This section searches 11 crystals that contain sodium for one whose electronic permittivity is 6.9, within 0.2. Each candidate is calculated separately with PBE in VASP. Values of band gap from earlier calculations are available for all candidates and are given below.

| candidate | structure | band gap (eV) |
|---|---|---|
| NaZrTiBiO6 | Cm | 3.1 |
| Na2PtO2 | Immm | 1.4 |
| NaTaO3 | Amm2 | 2.3 |
| NaAlAsI | Fmmm | 1.1 |
| Na2LiRh3O6 | C2/m | 1.2 |
| NaCl | P6_3/mmc | 4.7 |
| NaNbO3 | R3c | 2.8 |
| NaLiNb2O4 | P-3m1 | 1.5 |
| NaAg3I4 | P-43m | 1.8 |
| Na4I3Cl | Pm-3m | 3.8 |
| RbNaTiF6 | F-43m | 4.8 |

Previous results for crystals that contain sodium show band gap and electronic permittivity varying in opposite directions in most cases, those with a larger band gap having a lower electronic permittivity. This was used to direct the search. The first candidate is NaCl, with a calculated electronic permittivity of 2.2. The result lies below the target, so Na2PtO2, whose band gap is smaller at 1.4 eV, is calculated next. It yields 4.5. Since the result is too low, NaAlAsI is chosen next for its smaller band gap of 1.1 eV. Its calculated value is 7.5. From the last two results, a linear estimate gives a band gap of roughly 1.2 eV. The nearest remaining candidate, Na2LiRh3O6, has 1.2 eV and gives 6.9. This crystal is therefore the one sought.